Using PET-MAD-S 1.6 in UPET, we look for the pressure at which the density of CdO (rock salt) equals 8.582 g/cm³ to within 0.040 g/cm³. For this question the available settings are 0, 4, 8 and 16 GPa. Intermediate values cannot be run.

We start at 0 GPa and obtain 8.194 g/cm³. The result so far is too low, and pressure raises the density. On that basis the search continues with 8 GPa, which returns 8.604 g/cm³. With this result inside the tolerance, the search is complete. It took two runs in total.